**Adjustment of biaxial strain in the (001) plane to reach the required in-plane stress of Si8GeC7 (Pm)**

The task was to find the biaxial strain in the (001) plane at which the in-plane stress of Si8GeC7 (Pm) reached -2.2 GPa, within 0.5 GPa. This was determined with PET-OMAD-S calculations in UPET. Only the settings -1, -0.5, +0.5 and +1 % were available for runs.

The first run, at +1 %, gave 4.5 GPa.

It was known that more stretching needs more tensile stress. As the current value was too high, the search moved to -0.5 %, which gave -2.2 GPa. That value lay within the tolerance, and the search was closed.